## Screening crystals of space group P-3m1 for a specified electronic permittivity

The question was which of 11 crystals of space group P-3m1 has an electronic permittivity of 2.2, within 0.3. The electronic permittivity was calculated with PBE in Quantum ESPRESSO 7.5, for one candidate at a time.

From earlier calculations, the following values of minimum direct gap are available for the candidates:

```
candidate  minimum direct gap (eV)
Li2HfN2                      2.707
Cs3Sb2I9                     1.565
K2NaCl3                      4.971
KTlCl2                       3.703
LuF3                         7.742
CaMg2Sb2                     1.397
SrMg2As2                     1.472
Sr2H3I                       2.720
CsInI2                       2.562
Cs2PtC2                      1.277
CsCu3S2                      1.831
```

For crystals of space group P-3m1, a larger minimum direct gap has been found in earlier results to go mostly with a lower electronic permittivity. The choice was guided by this.

A value of 3.9 was obtained for CsInI2, the first candidate.

Too high a result was obtained, and the next candidate, KTlCl2, was picked for its larger minimum direct gap of 3.703 eV. Its result is 3.0.

The last two results, joined by a straight line, reach the target at a minimum direct gap of about 4.717 eV. The candidate nearest to this, K2NaCl3 (4.971 eV), gave 2.4.

This crystal is therefore the one that was looked for, and the search was ended there.